# Band gap of ScGaCu2O4 (P-3m1) as a function of biaxial strain in the (0001) plane

Search log for ScGaCu2O4 (P-3m1): which biaxial strain in the (0001) plane gives a band gap of 2.21 eV, with a tolerance of 0.02 eV? Each point is an HSE06 calculation in VASP. No relaxation was part of these runs. The structures had already been relaxed with PBE. Only -3, -1.5, 0, +1.5 and +3 % are available as settings for the runs.

Run 1, at 0 %, comes out at 2.34 eV. That is too high, and one run does not show which way to move, so a second run goes at −1.5 %. It gives 2.45 eV. The target should fall at about +1.8 %, going by a straight line through the last two runs. +1.5 % is the nearest available choice and gives 2.20 eV. Close enough to 2.21 eV. Done after three runs.